Which of 10 crystals of space group P1 has a band gap of 2.876 eV, within 0.090 eV? The band gap is calculated with PBE in VASP 6.6.1, one candidate at a time.

For each candidate, the mean nearest-neighbour distance is known from earlier work. The table collects these results.

```
candidate,mean nearest-neighbour distance (Å)
AlIn3As2P2,2.50
Ge2Se3S,2.33
Hf2Sn2TeSe4S3,2.48
CsRbLu2Se4,3.01
TaNbAl2N4O2,1.84
SiGeSnO6,1.71
AlInP6O18,1.56
AlGaIn6P8,2.48
Hf4As2BrClO4,2.26
TaVTeSe7,2.63
```

The choice follows a trend seen in earlier results for crystals of space group P1. Those with a larger mean nearest-neighbour distance mostly have a smaller band gap. The search begins with Ge2Se3S, which gives a band gap of 1.604 eV. Too low. The next candidate should have a smaller mean nearest-neighbour distance. TaNbAl2N4O2, at 1.84 Å, gives 2.844 eV. This meets the target of 2.876 eV, so the search ends here.